At which biaxial strain in the (0001) plane does the density of MnCo3 (R-3m) come to 8.891 g/cm³, within 0.009 g/cm³? We settle this by calculations with PBEsol in VASP 6.6.1. Calculations are available only at the following settings: -1.5, -1, -0.5 and 0 %.

A first calculation at 0 % yields 8.827 g/cm³.
With the result too low, we can rely on a simple physical fact: stretching a crystal usually lowers its density. The setting that this suggests next is −1 %, and it gives 8.947 g/cm³.
From a linear estimate based on the last two runs, the target should be reached near −0.53 %. The closest setting we can use is −0.5 %, and it yields 8.887 g/cm³.
With that, the target is met within the tolerance, and the search ends.

To summarise the procedure, the runs are set out below in the order in which they were carried out.

```json
[
  {"strain (%)": 0, "density (g/cm³)": 8.827},
  {"strain (%)": -1, "density (g/cm³)": 8.947},
  {"strain (%)": -0.5, "density (g/cm³)": 8.887}
]
```